## Finding a target band gap in crystals that contain bismuth

Which of 9 crystals that contain bismuth has a band gap of 0.34 eV, within 0.05 eV? We calculate the band gap one candidate at a time with optB86b-vdW in VASP 6.6.1. The relaxed structures come from rVV10.

We already have the mean atomic mass for each crystal, listed below.

```
candidate,mean atomic mass (u)
Ba2NbBiO6 (Pmm2),67.25
GeBiSb3Te7 (P3m1),128.34
GeBi3SbS7 (P3m1),87.15
Sr2NbBiO6 (Pmm2),57.31
GeBiSbS4 (R3m),75.94
NbSn2BiO6 (Pmm2),63.53
BiTeS2 (C2),100.17
GeBiSb3S7 (P3m1),72.61
Ca2NbBiO6 (Pmm2),47.80
```

Among crystals that contain bismuth, mean atomic mass and band gap mostly move in opposite directions: a higher mean atomic mass tends to mean a smaller band gap. This guides our choice. The search begins with GeBi3SbS7. The result is 0.57 eV. Since the result is too high, the next candidate has a higher mean atomic mass: BiTeS2, at 100.17 u, giving 0.37 eV. That is the crystal we were after. The search ends.